The question here is which share of C replaced by B brings the lattice parameter a of K2CO3 (C2/c) to 5.6012 Å, with a tolerance of 0.0005 Å. The runs were done with r2SCAN in the unnamed code. Runs are possible only at the following settings: 0, 8.33, 12.5 and 25 %.

The search begins with a run at 8.33 %, which gives 5.6000 Å.

The result lies too low. A single run shows no direction, so we add one at 0 %, giving 5.5923 Å.

Since the last step went the wrong way, we try 12.5 % on the opposite side. It gives 5.6027 Å.

No setting meets the target of 5.6012 Å. The neighbouring settings 8.33 % and 12.5 % give results on either side of it, but neither falls within the tolerance. The closer one is 8.33 %, with 5.6000 Å. A straight line between the two results reaches the target at about 10.2 %.